## Biaxial strain in the (001) plane and the volume per atom of In2WO6 (P4_2/mnm)

Calculations with PBE in the unnamed code show at which biaxial strain in the (001) plane the volume per atom of In2WO6 (P4_2/mnm) comes to 13.094 Å³, within 0.030 Å³. Only the settings -2, -1, 0, +1 and +2 % are available for runs.

A first run at +1 % gives 12.921 Å³. The value so far is too low. It is known that stretching a crystal usually gives it more volume. The next run therefore used +2 % and gave 13.099 Å³. This is within the tolerance, and the search ends.